Objective: find the biaxial strain in the (0001) plane at which the in-plane stress of AlGaSbAs (R3m) reaches -1.13 GPa, within 0.20 GPa. Method: PET-OMat-S calculations in UPET. Only the settings -2, -1, +1 and +2 % can be run.

Run 1 at +1 %: 1.07 GPa. More stretching needs more tensile stress. With the value too high, this points to -2 % as the next setting. Result: -2.37 GPa. Drawing a straight line through the last two points puts the target near -0.9 %. The run at -1 %, the closest available setting, gives -1.16 GPa. This is within tolerance of the target, and the search ends.